Calculations with PET-OMat-S in UPET are used to determine the pressure at which the minimum optical phonon frequency of TiSi (Cmmm) comes to 187.24 cm⁻¹, within a tolerance of 2.00 cm⁻¹. Runs can be made at 0, 2.5, 5 and 7.5 GPa, but not at values in between or beyond these.

A first calculation at 5 GPa returns 172.77 cm⁻¹. This is too low, and a single run does not tell us which way to move, so a second run is made at 0 GPa. It gives 143.63 cm⁻¹. A linear estimate from the last two runs places the target at roughly 7.5 GPa, so the next run is at the nearest available setting, 7.5 GPa. It gives 186.57 cm⁻¹. This lies within the tolerance of the target, so the search ends here.